## The formation energy of crystals of space group P4mm: a screening for a specified value

This search aims to identify, among 12 crystals of space group P4mm, one whose formation energy equals −3.1386 eV/atom within 0.1000 eV/atom. The formation energy of each candidate is computed individually with LDA in VASP 6.6.1. The mean atomic mass is already known for each candidate and is listed in the following table.

```
candidate,mean atomic mass (u)
Ba2ZrTiO6,51
TiFeRhRe,98
Mn2Al2SiPb,67
MgTiO3,24
K2TaNbO6,45
Na2Cu2TeSe,63
Sr2TiSnO6,44
Ag2Au3Pt,167
Mn2Al2GePb,74
TiCrRu2N2,55
TiFeCoRe,87
TiFeIrRe,121
```

In earlier results for crystals of space group P4mm, the formation energies and mean atomic masses mostly rise together: a higher mean atomic mass goes with a higher formation energy. The search draws on this.

1. The search starts with TiFeRhRe, for which the calculation gives −0.1107 eV/atom.
2. To bring the result down, a candidate with a lower mean atomic mass is needed. The next calculation is for MgTiO3, with a mean atomic mass of 24 u, and gives −3.1081 eV/atom.

This satisfies the tolerance, so the crystal is the one sought. The search required two runs in total.